**Screening crystals that contain strontium for a target maximum zone-centre phonon frequency without LO shift**

Which of 13 crystals that contain strontium has a maximum zone-centre phonon frequency without LO shift of 775.82 cm⁻¹, within 20.00 cm⁻¹? We calculated the maximum zone-centre phonon frequency without LO shift with PBEsol in VASP 6.6.1, one candidate at a time.

The volume per atom of each candidate, known from earlier calculations, is listed in the following table.

```
candidate          structure  volume per atom (Å³)
SrCa3F8                Pm-3m                 13.98
SrCd2Si2              I4/mmm                 21.93
SrIn2P2             P6_3/mmc                 25.74
Sr2LuFeO6              Fm-3m                 12.49
SrAg2Ge2              I4/mmm                 20.85
SrCuH3      cubic perovskite                 10.19
SrLaTiAlO6             F-43m                 11.23
SrIF                  P4/nmm                 26.13
Sr2ZrGeO6              Fm-3m                 12.39
Sr2ScNbO6               Pmm2                 13.24
SrMg2In               P4/mmm                 28.36
SrCaHg2              Heusler                 28.08
SrBrF               P6_3/mmc                 22.30
```

Among crystals that contain strontium, a larger volume per atom has mostly been found together with a lower maximum zone-centre phonon frequency without LO shift in earlier results, and the selection of candidates was guided accordingly. The search started with SrLaTiAlO6, whose maximum zone-centre phonon frequency without LO shift comes out as 812.34 cm⁻¹. To lower the result, we selected a crystal with a larger volume per atom: Sr2ZrGeO6, at 12.39 Å³. Its calculation yields 825.78 cm⁻¹. The value for Sr2ZrGeO6 departs further from the target, against the expected trend, so the volume per atom evidently does not determine the outcome alone. With the value above the target, the search moved to SrCa3F8, a crystal with a larger volume per atom (13.98 Å³), which gives 392.82 cm⁻¹. Linear estimation from the two most recent results points to a volume per atom of about 12.57 Å³. Among the remaining crystals, Sr2LuFeO6, with 12.49 Å³, is closest and gave 776.11 cm⁻¹. As this value matches the target within the tolerance, the search ends with this crystal, after four runs in total.